The effective hole mass of 10 crystals that contain gallium is calculated one candidate at a time, with PBEsol in ABINIT 10.8.3, until one comes within 0.1 mₑ of 1.4 mₑ. Earlier calculations give the following values of band gap for the candidates.

```
candidate,structure,band gap (eV)
AlGa3In2P6,Cm,1.3
Ga2In2AsP3,Pmm2,0.5
Ga2AsP,Cm,0.9
Ga3As2P,Pmm2,0.8
Al2GaIn3N6,Cm,0.8
Ga5SbAs2P2,Imm2,0.4
ScAl2GaN4,R3m,1.3
AlGa2InO6,R3,2.7
Al2GaAs3,Cc,1.3
MgGaInO4,Imma,2.2
```

For crystals that contain gallium, a larger band gap has in earlier results usually been accompanied by a larger effective hole mass. The next candidate was selected accordingly. Starting with Ga3As2P, the calculated value is 0.1 mₑ. This result is too low, so a crystal with a larger band gap is taken next: MgGaInO4, with 2.2 eV. It gives 1.4 mₑ. This crystal is therefore the one sought.